Which pressure gives MgB2 (P6/mmm) a lattice parameter a of 3.03 Å within 0.01 Å? Calculations with PBEsol in the unnamed plane-wave code answer this. Only 0, 5, 10 and 20 GPa can be used as settings for the runs.

The first run, at 0 GPa, gives 3.06 Å. The value so far is too high. Since pressure usually shortens the lattice parameters, the next run uses 10 GPa, which gives 3.01 Å. By a linear estimate, the target lies at about 6.0 GPa. The next run uses 5 GPa, the nearest available, and gives 3.03 Å. With the result this close to 3.03 Å, within the tolerance, no further runs are needed. The search took three runs.